Our aim was to tune the pressure until the lattice parameter c of AlCu2Ir (R3m) came within 0.010 Å of 20.751 Å. All runs were done in VASP with r2SCAN. Our choice was restricted to the settings we could actually run, which were 0, 2.5, 5 and 7.5 GPa.

The first run, at 0 GPa, gives 20.836 Å. Our current value is too high. From physics we expect that pressure usually shortens the lattice parameters. Following that, we chose 5 GPa, and it gave 20.658 Å.

A straight line through the last two runs reaches the target at about 2.4 GPa. The nearest setting we can use is 2.5 GPa, and it gives 20.744 Å. That lies within the tolerance of the target, so no more runs are needed.

The table below lists all the runs described above, in the order in which they were made.

| pressure (GPa) | c (Å) |
|---|---|
| 0 | 20.836 |
| 5 | 20.658 |
| 2.5 | 20.744 |